Searching among crystals of space group R3 for a wanted effective hole mass

We want to find, among 11 crystals of space group R3, a crystal with an effective hole mass of 3.18 mₑ, allowing 0.05 mₑ either way. The effective hole mass is calculated for one candidate after another with WC in SIESTA. Here is the band gap for each candidate, as found in earlier calculations.

| candidate | band gap (eV) |
|---|---|
| GaIn2BiO6 | 1.547 |
| ScGa2BiO6 | 2.834 |
| ScAlGaInS6 | 1.379 |
| ScAl2BiO6 | 2.717 |
| ScAlGaInSe6 | 0.813 |
| HfZn2SiO6 | 3.505 |
| AlGaIn2O6 | 1.918 |
| ScGa2InS6 | 1.148 |
| Al3GaS6 | 1.798 |
| TiZn2PbO6 | 1.250 |
| ScAlGaBiO6 | 2.746 |

A useful pattern from earlier results: among crystals of space group R3, a larger band gap mostly comes with a larger effective hole mass. We will use this as a guide.

The first candidate is ScGa2BiO6, and its effective hole mass comes out as 2.01 mₑ.

Since the value falls short, we look for a larger band gap. HfZn2SiO6 has 3.505 eV, and its result is 3.16 mₑ.

This lies within the tolerance, so the search ends with this crystal.